### Reaching a target volume per atom in BaTe (rock salt) by adjusting the strain along [001] under uniaxial stress

For BaTe (rock salt), the aim is a volume per atom of 41.847 Å³, within 0.040 Å³. The strain along [001] under uniaxial stress is varied, and each setting is calculated with PBEsol in VASP 6.6.1. The accessible settings are limited to -0.75, 0, +0.75 and +1.5 %.

At -0.75 %, the first calculation gives 41.587 Å³. So far the value is too low. The relevant fact is that stretching a crystal usually gives it more volume. Accordingly, +0.75 % is tried next. Its result is 42.086 Å³.

The last two runs define a straight line that meets the target at roughly +0.03 %. The setting 0 % lies closest to this. It gives 41.836 Å³. This result is within the tolerance. No further run is needed.